For GaInSeS (P3m1), I determine with PBE+D3(BJ) calculations in Quantum ESPRESSO the biaxial strain in the (0001) plane at which the volume per atom comes to 25.227 Å³ within 0.080 Å³. Calculations were feasible at -2.4, -1.2, 0, +1.2 and +2.4 % and at no other setting.

My first run, at 0 %, gives 25.378 Å³. At this point my result was too high. It is known that stretching a crystal usually gives it more volume, so the next setting I chose was −2.4 %, and it yielded 24.535 Å³.

The target lies between the results at −2.4 % and 0 %, so I run at −1.2 % next. This gives 24.964 Å³. Neither −1.2 % nor 0 % reaches 25.227 Å³ within the tolerance, although these neighbouring settings enclose it. I therefore report 0 %, whose result of 25.378 Å³ is the closest. From a linear interpolation between the two results, the target would be met at about −0.4 %.